### A worked example: the density of states near the Fermi level of TaVN2 (P-6) as a function of the share of V replaced by Nb

In this example, the question is at which share of V replaced by Nb the density of states near the Fermi level of TaVN2 (P-6) reaches 0.158 states/eV per atom, within 0.008 states/eV per atom. To answer it, we run calculations with revTPSS in VASP 6.6.1. Before these calculations, the crystal structures had been relaxed with PBE. For this question, the allowed settings are 0, 33.3, 66.7 and 100 %. A run at any other setting is not possible.

To begin, a run at 100 % yields 0.133 states/eV per atom.

The first run already used a setting at the end of the range, and its value came out too low. That leaves only the settings on one side of it, so the next run uses 66.7 %. It gives 0.173 states/eV per atom.

The search ends without a match. The target of 0.158 states/eV per atom lies between the results for 66.7 % and 100 %, which are neighbouring settings, but neither result is within the tolerance. The closer one is 66.7 %, with 0.173 states/eV per atom. A straight line between the two results reaches the target at about 79 %.